This search fixes the strain along [001] under uniaxial stress for which WMo2 (Fmmm) reaches a volume per atom of 16.220 Å³, give or take 0.020 Å³. Calculations: PET-OMat-S, UPET 0.3.1. We can run the calculations only at 0, +1.5, +3 and +4.5 %.

We start at +1.5 % and get 16.017 Å³. The value so far is too low. Since stretching a crystal usually gives it more volume, the next run moves to +3 %, which gives 16.119 Å³. Drawing a straight line through the last two points puts the target near +4.5 %. At +4.5 %, the nearest option, we obtain 16.228 Å³. The value is close enough to 16.220 Å³, so the search closes after three runs.